# Locating a crystal of a given band gap among crystals that contain aluminium

We ask which of 9 crystals that contain aluminium has a band gap of 4.8 eV, within 0.1 eV, and calculate the band gap one candidate at a time with PBEsol0 in PySCF. We take the crystal structures as relaxed with PBE and do not relax them again. The table lists the mean atomic mass of each candidate, which is already known.

```
candidate    structure  mean atomic mass (u)
Al3BiSbP          P3m1                 73.78
AlSb       zinc blende                 74.37
Al3InAs4          Amm2                 61.93
AlN        zinc blende                 20.49
InAlSb2          P-4m2                 96.33
InAlN2            P3m1                 42.45
Al3As2P           Imm2                 43.63
Al2GaP3           P3m1                 36.10
Al4As3P           Amm2                 45.46
```

Earlier results for crystals that contain aluminium show that those with a higher mean atomic mass mostly have a smaller band gap. This guides the choice of candidates. Al3As2P comes first and gives 2.9 eV. The value falls short, so we move to AlN, with a lower mean atomic mass of 20.49 u. It returns 5.2 eV. The result exceeds the target. We therefore pick Al2GaP3, whose mean atomic mass is higher at 36.10 u, and obtain 2.9 eV. The search rule, applied to the results so far, puts the mean atomic mass of the wanted crystal between 20.49 u and 36.10 u. No remaining candidate has a mean atomic mass in that window, so the screening stops here. The nearest value comes from AlN, with 5.2 eV.